For Ba2TiSnO6 (Amm2), the biaxial strain in the (001) plane required to bring the in-plane stress to 1.61 GPa, within 0.30 GPa, was established by a series of PBEsol calculations with Quantum ESPRESSO 7.5. The available settings are restricted to -1, -0.5, +0.5 and +1 %.

A value of 3.08 GPa resulted from the initial run at +1 %. The value obtained so far was too high. Since more stretching needs more tensile stress, the search moved to -0.5 %, which gave -1.68 GPa.

A linear estimate based on the last two results places the target near +0.54 %. The closest available setting is +0.5 %, at which 1.56 GPa was obtained. The target is thus reached at +0.5 %, with 1.56 GPa, after three runs in total.